**Tuning the uniaxial stress of V3Ga3N8 (P-6) by strain along [11-20] under uniaxial stress**

Exercise: at which strain along [11-20] under uniaxial stress does the uniaxial stress of V3Ga3N8 (P-6) reach 2.045 GPa, within 0.200 GPa? Calculations with r2SCAN in the unnamed plane-wave code answer this. Runs are possible only at -1.6, -0.8, +0.8 and +1.6 %.

Run 1, at -0.8 %, gives -0.973 GPa. The value is too low. We know that more stretching needs more tensile stress, so +0.8 % is the setting to try, and it yields 1.028 GPa. The last two runs, joined by a straight line, meet the target at about +1.61 %. At +1.6 %, the nearest setting, the result is 2.106 GPa. This is within the tolerance, and the search stops here, after three runs.